For ZrHfTe2Se2 (Pm), the strain along [001] under uniaxial stress required for a mean nearest-neighbour distance of 2.722 Å within 0.001 Å is located by successive PBE+D3(BJ) runs in VASP 6.6.1. Calculations are available only at the following settings: -2.4, -1.6, -0.8 and 0 %.

The first setting, 0 %, yields 2.733 Å. It is known that stretching a crystal usually moves its atoms apart. As the value so far is too high, the search moves to -0.8 %, which gives 2.730 Å. From a straight line through the last two runs, the target lies at about -2.93 %. The run at -2.4 %, the closest available setting, gives 2.722 Å. With this result inside the tolerance, the search concludes after three runs.